For SrYGaO4 (I4mm), we searched for the pressure yielding a volume per atom of 11.72 Å³ within 0.05 Å³, with each run calculated at the PET-MAD-S 1.6 level in UPET. Runs can be carried out only at 0, 4, 8, 12 and 16 GPa, with no intermediate settings.

Starting at 0 GPa, we obtain 12.50 Å³. It is known that pressure lowers the volume per atom. As the value reached so far is too high, the search moves to the side this points to, where 4 GPa gives 12.20 Å³. According to a linear estimate from the last two runs, the target is reached at about 10.4 GPa. At 12 GPa, the closest available setting, we find 11.69 Å³. With this result inside the tolerance, the search stops, having taken three runs in total.